# Finding the share of Ba replaced by Sr that gives Ba3HfTi2O9 (P-3m1) a chosen volume per atom

Calculations with PBE in GPAW are used to find the share of Ba replaced by Sr at which the volume per atom of Ba3HfTi2O9 (P-3m1) comes to 12.953 Å³, within 0.040 Å³. Only the settings 0, 33.3, 66.7 and 100 % are available for runs.

A first run is made at 33.3 %. It gives 13.457 Å³. The value is above the target, and a single run does not show which way to go. A second run at 100 % gives 12.928 Å³. At 100 %, the value of 12.928 Å³ meets the target of 12.953 Å³, after two runs. An interpolation between the runs places the exact value of 12.953 Å³ at about 96.8 %.